**Finding the biaxial strain in the (001) plane that gives MgZn2O3 (I-4m2) a chosen in-plane stress**

The aim here is to find the biaxial strain in the (001) plane at which MgZn2O3 (I-4m2) has an in-plane stress of −2.750 GPa, within 0.200 GPa. The in-plane stress was calculated with PBEsol in the unnamed code. Only the settings -2.4, -1.2, +1.2 and +2.4 % are accessible in these calculations.

At +2.4 %, the first calculation yields 2.076 GPa. At this point the value is too high. It is known that more stretching needs more tensile stress. Following this, we chose −1.2 %, which gives −1.249 GPa.

A straight line through the last two runs reaches the target at about −2.8 %. The nearest available setting is −2.4 %, which gives −2.639 GPa. That result lies within the tolerance, so the search stops after three runs.